### Mean nearest-neighbour distance of LaTaPb2O6 (C2/m) as a function of biaxial strain in the (001) plane

For LaTaPb2O6 (C2/m), the biaxial strain in the (001) plane is sought that gives a mean nearest-neighbour distance of 2.1380 Å, with a tolerance of 0.0020 Å. All runs use MACE-MPA-0 in MACE. The available settings are limited to -2.4, -1.2, 0, +1.2 and +2.4 %, and each run uses one of these.

The first run is made at 0 % and gives 2.1566 Å. At this stage the result is too high, and stretching a crystal usually moves its atoms apart. Setting −2.4 % is therefore run next. It gives 2.1382 Å. With this result inside the tolerance, the search is concluded.